Among 11 films with (110) faces that contain oxygen, we look for one with a band gap of 4.23 eV within 0.20 eV, calculating candidates one at a time with PBE in Quantum ESPRESSO.

Values of mean nearest-neighbour distance for all candidates, taken from earlier calculations, are as follows.

```
candidate        crystal structure                    film  mean nearest-neighbour distance (Å)
ZnO(110)                 rock salt                  10.7 Å                               2.0947
V2Cd2O7(110)                  C2/m                  11.1 Å                               1.8172
LiGaO2(110)                 P4/mmm                   8.5 Å                               1.9722
Na6Ca2HgO6(110)                  –  7 Å, Ca at the surface                               2.1698
Ta2O5(110)                    Cmmm                   7.4 Å                               1.8861
CaO(110)                 rock salt                   6.8 Å                               2.2431
ZnBeO2(110)                  I-42d                   4.6 Å                               1.6517
Na2SeO(110)                 P4/mmm                   6.2 Å                               2.5209
SiO2(110)                   rutile                   6.0 Å                               1.7085
Cd2As2O7(110)                 C2/m                  16.7 Å                               1.8238
Y2Si2O7(110)                  C2/m                  16.3 Å                               1.7483
```

For films with (110) faces that contain oxygen, earlier results indicate that the band gap is mostly smaller where the mean nearest-neighbour distance is larger. This guides the choice.

The first candidate, LiGaO2(110), gives 0.75 eV.

Being too low, the result calls for a smaller mean nearest-neighbour distance. SiO2(110), with 1.7085 Å, gives 4.14 eV.

This crystal matches the target of 4.23 eV within tolerance and is the one sought, found after two runs.